Which pressure gives ScAlO3 (I4/mcm) a volume per atom of 9.16 Å³, within 0.04 Å³? Runs with rigid-ion Morse in LAMMPS 22 Jul 2025 settle this. Calculations can only be run at the following settings: 0, 4, 8 and 16 GPa.

A first calculation at 0 GPa yields 9.88 Å³.
At present the value is too high. It is known that pressure lowers the volume per atom, so the search moves to 4 GPa. This gives 9.65 Å³.
Linearly, the target would lie at about 12.5 GPa. The closest setting available is 16 GPa. It gives 9.14 Å³.
This falls within the tolerance, which ends the search.